The question is at which biaxial strain in the (0001) plane the band gap of BaTiO3 (R3m) reaches 3.961 eV, within 0.010 eV. We answer it with HSE06 calculations in VASP 6.6.1. One thing to keep in mind: the structures were relaxed beforehand with a different method, PBE. Runs exist for -1.6, -0.8, 0, +0.8 and +1.6 %. Those are the only settings we can pick from.

The first run, at -1.6 %, gives 3.921 eV.

So the opening run was at the edge of the range, and it gave too low a value. There is no room to go further out, which means every remaining candidate is on one side. We take -0.8 % next and get 3.985 eV. The search ends without a match. Settings -1.6 % and -0.8 % are neighbours, and the target of 3.961 eV lies between their results, but neither result is within the tolerance. The closer of the two is -0.8 %, at 3.985 eV. Drawing a straight line between the two results, the target would be reached at about -1.10 %.